The biaxial strain in the (001) plane is sought at which WMo4 (Fmmm) has a density of 11.85 g/cm³, with a tolerance of 0.02 g/cm³. Calculations with MACE-MPA-0 in MACE decide the question. Only the settings -1, 0, +1 and +2 % can be computed.

Run 1: at 0 %, result 11.98 g/cm³. Present result: too high. Relevant relation: stretching a crystal usually lowers its density. Next setting: +1 %. Result at +1 %: 11.86 g/cm³. The result lies within the tolerance, so the search ends here.